The aim here is to find the thickness of a film with (110) faces at which the band gap of YPO4 (I4_1/amd) equals 5.433 eV to within 0.020 eV. The calculations use r2SCAN as implemented in VASP 6.6.1. Calculations are available only at 4.9, 7.3, 9.7 and 12.2 Å.

The search starts at 4.9 Å, where the result is 5.073 eV. A value that is too low at the extreme setting of the range leaves only one direction open. The search continued with 9.7 Å and obtained 5.446 eV. With this result inside the tolerance, the search is complete.